The aim is to find the strain along [001] under uniaxial stress giving K2PdBr4 (P4/mmm) a mean nearest-neighbour distance of 2.7185 Å, accurate to 0.0006 Å. Each run is a WC calculation in GPAW 26.7.0. Any answer must be taken from the settings that can actually be run, which are 0, +1, +2 and +3 %.

At 0 %, the first value obtained is 2.7120 Å. As stretching a crystal usually moves its atoms apart, and the result so far is too low, +1 % is tried next. It yields 2.7146 Å. The last step went the right way but not far enough, so the next run is at +3 %, further on. It gives 2.7200 Å. A straight line through the last two runs reaches the target at about +2.4 %. The nearest available setting is +2 %, which gives 2.7172 Å. No setting meets the tolerance. The target of 2.7185 Å lies between the results for +2 % and +3 %, which are neighbours among the available settings, but neither is close enough. The nearer of the two is +2 %, at 2.7172 Å. A straight line between the two results reaches the target at about +2.5 %.